Our goal here is a volume per atom of 17.872 Å³ for As3Se2S (P-3m1), within 0.200 Å³. We vary the pressure and calculate each setting with PBE+D3(BJ) in VASP. We can only run calculations at 0, 5, 10, 15 and 20 GPa, so those are the settings we have to work with.

The first run, at 0 GPa, gives 20.083 Å³. Right now we are too high. Here the physics helps: pressure lowers the volume per atom. That points us to 5 GPa, which gives 18.720 Å³. A straight line through our last two results says about 8.1 GPa. We pick 10 GPa, the setting nearest to it, and get 17.816 Å³. The run at 10 GPa gives 17.816 Å³, and that meets the target.

This table collects the runs described above, in the order we did them.

| pressure (GPa) | volume per atom (Å³) |
|---|---|
| 0 | 20.083 |
| 5 | 18.720 |
| 10 | 17.816 |